**Matching a required mean nearest-neighbour distance within crystals that contain hafnium**

Which of 12 crystals that contain hafnium has a mean nearest-neighbour distance of 1.974 Å, within 0.040 Å? We calculate the mean nearest-neighbour distance one candidate at a time with MACE-MPA-0 in MACE.

The mean atomic mass of each candidate is already known and listed below.

```
candidate             mean atomic mass (u)
BaHfGe (P4/nmm)                      129.5
CaHfAl2O6 (R32)                       36.9
LiLaHfTiO6 (F-43m)                    46.8
Hf2Ta (cubic Laves)                  179.3
HfNb2MoN4 (P2/m)                      64.5
Zr2Hf2CN3 (R-3m)                      74.2
Ba3HfTi2O9 (P4/mmm)                   55.3
HfTiV2O8 (P2)                         38.0
Hf3CrC2N2 (P4mm)                      79.9
HfCoNiSi2 (P4_2/mmc)                  70.5
HfSnO4 (I4_1/a)                       60.2
Zr2HfSe6 (Immm)                       92.8
```

Among crystals that contain hafnium, previous calculations indicate that those with a higher mean atomic mass tend to have a larger mean nearest-neighbour distance. The search uses this trend.

For Hf3CrC2N2, the first candidate, the mean nearest-neighbour distance comes out as 2.144 Å. The result exceeds the target. We turn to HfSnO4, whose mean atomic mass is lower at 60.2 u, and obtain 2.028 Å. A linear estimate from the last two results places the target near a mean atomic mass of 51.0 u. The closest remaining candidate, LiLaHfTiO6 at 46.8 u, yields 2.132 Å. The rule of thumb fails for LiLaHfTiO6, whose result moved away from the target. The mean atomic mass alone does not decide the outcome. To lower the result, the search moves to a lower mean atomic mass with CaHfAl2O6 (36.9 u), which gives 1.948 Å. CaHfAl2O6 meets the target with 1.948 Å, after four runs.